## Determination of the pressure required for a given lattice parameter c of AlGaSbAs (P3m1)

This section determines, by calculation with PBE in CP2K 2026.2, the pressure that gives AlGaSbAs (P3m1) a lattice parameter c of 6.942 Å to within 0.003 Å. At settings other than 0, 0.5, 1 and 1.5 GPa, no runs could be done.

At 0 GPa, the first calculation yields 6.962 Å. It is known that pressure usually shortens the lattice parameters. With the current value too high, the search therefore moves to 1 GPa, where the result is 6.921 Å.

A linear estimate from the last two results places the target near 0.49 GPa. The run is made at 0.5 GPa, the closest available setting, and yields 6.942 Å. With this value the tolerance is met, and the search is complete.